The question is which of 10 crystals that contain yttrium has a formation energy of -1.60 eV/atom, within 0.08 eV/atom. The formation energy is calculated with PBEsol in VASP, one candidate at a time.

Earlier calculations give the mean nearest-neighbour distance for each candidate, as shown below.

| candidate | mean nearest-neighbour distance (Å) |
|---|---|
| LaYTi2O6 (Fm-3m) | 2.10 |
| YNbC2 (R-3m) | 2.30 |
| YScBi2O6 (R3) | 2.18 |
| Y2SnPbO6 (R-3) | 2.16 |
| Y3ScGa2N6 (Pmmm) | 2.31 |
| Y4Cd3Hg (Im-3m) | 3.19 |
| Y5AlN6 (P-6m2) | 2.20 |
| Y4ZnP4O (P-43m) | 2.27 |
| YGaSi (P-62m) | 2.58 |
| YAlPd (P-62m) | 2.75 |

For crystals that contain yttrium, earlier calculations indicate that the formation energy is mostly higher where the mean nearest-neighbour distance is larger. The search made use of this.

For Y2SnPbO6, the first crystal calculated, the formation energy is -2.50 eV/atom.

Since the value falls short of the target, the next candidate is YGaSi, whose mean nearest-neighbour distance is larger at 2.58 Å. Its result is -0.54 eV/atom.

A straight line through the last two results puts the target at a mean nearest-neighbour distance of about 2.35 Å. Of the remaining candidates, Y3ScGa2N6 comes closest with 2.31 Å, and it gives -1.16 eV/atom.

The result lies above the target, and the search moves to a smaller mean nearest-neighbour distance. For YScBi2O6 (2.18 Å) the calculation yields -2.41 eV/atom.

According to a linear estimate, the target corresponds to a mean nearest-neighbour distance of about 2.26 Å. The candidate closest to this among those left is Y4ZnP4O (2.27 Å), with a result of -1.56 eV/atom.

Its result meets the target of -1.60 eV/atom within the tolerance, which identifies it as the crystal sought.